**Finding the pressure that gives GeSn2 (P-3m1) a wanted volume per atom**

Using PBE in GPAW 26.7.0, we calculate the volume per atom of GeSn2 (P-3m1) at several values of the pressure until it reaches 29.5 Å³, within 0.1 Å³. Here the available settings are 0, 1.5, 3 and 4.5 GPa, and results exist for no others.

Starting at 0 GPa, the result is 32.1 Å³. We know that pressure lowers the volume per atom. With the value so far too high, this tells us to continue with 1.5 GPa, and that run yields 31.1 Å³. Drawing a straight line through the last two results, we expect the target near 3.9 GPa. We therefore run at 4.5 GPa, the closest available setting, and obtain 29.5 Å³. Since this lies within the tolerance of the target value, we stop here, having made three runs in total.